The density of VWC2 (Pmm2) is to be brought to 11.07 g/cm³, within 0.02 g/cm³, by adjusting the biaxial strain in the (100) plane. All runs use PBE in Quantum ESPRESSO 7.5. Calculations are available only at the following settings: -2.25, -1.5, -0.75 and 0 %.

A first calculation is made at 0 %, with the result 10.81 g/cm³. At this stage the result is too low. It is known that stretching a crystal usually lowers its density. The search therefore moves to -0.75 %, where the value is 10.94 g/cm³. The straight line through the previous two results meets the target at about -1.50 %. Taking the nearest available setting, -1.5 %, the value obtained is 11.07 g/cm³. The value is sufficiently close to the target of 11.07 g/cm³, and the search is complete after three runs.